From a set of 12 crystals that contain gallium, a crystal with a band gap of 2.06 eV, within 0.07 eV, is to be found. For this, HSE03 calculations in VASP are carried out on one candidate after another. Prior to these calculations, the structures had been relaxed with PBEsol. The candidates are listed below together with their mean atomic mass, which is known in advance.

| candidate | structure | mean atomic mass (u) |
|---|---|---|
| Sr2CaGa3Ge3H3 | R3 | 54 |
| Ga2BAs3 | P3m1 | 63 |
| GaP | zinc blende | 50 |
| GaIn3As4 | P-43m | 89 |
| Sc2GaN3 | P-6m2 | 34 |
| GaIn2N3 | P-3m1 | 57 |
| AlGa3P4 | P-43m | 45 |
| Y2ScGaN4 | P2/m | 44 |
| AlGa2N3 | P-3m1 | 35 |
| Cs4NbGaCl12 | R-3m | 62 |
| AlGaSbAs | P3m1 | 73 |
| Ga2InSb3 | I-4m2 | 103 |

Among crystals that contain gallium, earlier results indicate that a higher mean atomic mass mostly goes with a smaller band gap. The search uses this as a guide.

For GaIn3As4, the first candidate, the result is 0.42 eV. To bring the result up, a candidate with a lower mean atomic mass is needed. The next calculation is for GaP, with a mean atomic mass of 50 u, and gives 2.10 eV. The crystal thus meets the target of 2.06 eV, and the search concludes.